Search over biaxial strain in the (001) plane for Bi2SeO2 (I4/mmm): the mean nearest-neighbour distance should come to 2.5477 Å within 0.0010 Å. Calculations: PBE+D4, CP2K 2026.2. Runs are limited to 0, +0.75, +1.5 and +2.25 %.

The first run, at 0 %, gives 2.5245 Å. The value so far is too low. Since stretching a crystal usually moves its atoms apart, the next setting is +0.75 %, which gives 2.5322 Å. From a linear estimate, the target lies at about +2.26 %. Running the nearest setting, +2.25 %: 2.5477 Å. That is near enough to 2.5477 Å, so the search ends after three runs.